**Screening crystals that contain oxygen for a specified bulk modulus**

Problem: 14 crystals that contain oxygen are candidates for a bulk modulus of 171.2 GPa, within 4.0 GPa. We calculate them one by one with MACE-MPA-0+D3(BJ) in MACE.

From earlier calculations, the candidates have the following values of formation energy.

| candidate | structure | formation energy (eV/atom) |
|---|---|---|
| SrMgTi2O6 | Fm-3m | -3.043 |
| ScTa2InO8 | P2 | -2.984 |
| HfGe2SnO8 | I-4 | -2.329 |
| ScAl2GaO6 | R3 | -3.059 |
| YAlO3 | R32 | -3.329 |
| MgZn2Be2O5 | Cm | -2.268 |
| Hf2GeSnO8 | Pm | -2.714 |
| ZnCdSiO4 | I2_12_12_1 | -2.085 |
| GdGaO3 | R3c | -2.885 |
| Ga8GeSnO16 | P-1 | -2.034 |
| AlInAg2O4 | P-6m2 | -1.590 |
| AgSbH4O4 | P2/m | -0.979 |
| YAl3O6 | R3 | -3.312 |
| ZnO | zinc blende | -1.571 |

Earlier results for crystals that contain oxygen show formation energy and bulk modulus mostly moving in opposite directions: a higher formation energy, a lower bulk modulus. The next candidate is chosen accordingly.

The first candidate is GdGaO3, with a bulk modulus of 140.6 GPa. To bring the value up, we choose a lower formation energy. YAlO3 has -3.329 eV/atom and gives 181.0 GPa. The last two results, on a straight line, meet the target at a formation energy of about -3.221 eV/atom. Nearest among those left: YAl3O6, -3.312 eV/atom, giving 193.0 GPa. With YAl3O6, the result departs from the target despite the rule of thumb. Formation energy is therefore not everything, and we proceed. Since the value is too high, ScTa2InO8 follows, its formation energy being higher at -2.984 eV/atom. It yields 170.9 GPa. This is the crystal sought, found after four runs.